## Adjusting the pressure to obtain a given Poisson's ratio in Li2O (antifluorite)

I looked for the pressure at which the Poisson's ratio of Li2O (antifluorite) reaches 0.1777, within 0.0020, by calculating it with PBEsol in VASP. Only 0, 2.5, 5 and 10 GPa can be used as settings.

I started at 0 GPa, which gives 0.1658. The value from the first run, taken at an end of the range, was too low. The settings left to try all lie on the same side of it. Of these, 5 GPa is next, with a result of 0.1895.

A straight line through the last two runs reaches the target at about 2.5 GPa. The nearest available setting is 2.5 GPa, which gives 0.1781. The value is within the tolerance, so the search was complete after three runs.